The aim is to locate the biaxial strain in the (001) plane for which the mean nearest-neighbour distance of V3B4 (Immm) comes to 1.9442 Å within 0.0010 Å, using PBEsol in GPAW. Runs are only possible at -1.6, -0.8, 0, +0.8 and +1.6 %, so the answer has to come from one of those settings.

A first calculation at +1.6 % comes out at 1.9580 Å. Because stretching a crystal usually moves its atoms apart, a result that is too high points toward +0.8 %. Running that setting gives 1.9534 Å. Drawing a straight line through the two most recent points puts the target near -0.80 %, so the next run is at -0.8 %, the closest setting available, and it yields 1.9446 Å. That falls within the tolerance, so no further runs are needed.

For reference, here are all the runs described above, in the order I made them:

```
strain (%)  mean nearest-neighbour distance (Å)
1.6                                      1.9580
0.8                                      1.9534
-0.8                                     1.9446
```